We want to find the share of As replaced by N that brings the band gap of Al2Ga3InAs6 (P31m) to 1.301 eV, within 0.040 eV. The band gap is calculated with PBEsol, using VASP. Calculations can be run only at the following settings: 0, 33.3, 66.7, 83.3 and 100 %.

The first run, at 100 %, gives 2.085 eV.

The starting setting sat at the edge of what is available, and the value it produced is too high. That leaves only settings on one side. Running 83.3 % next gives 1.318 eV.

That is within the accepted range of the target, so the search finishes here.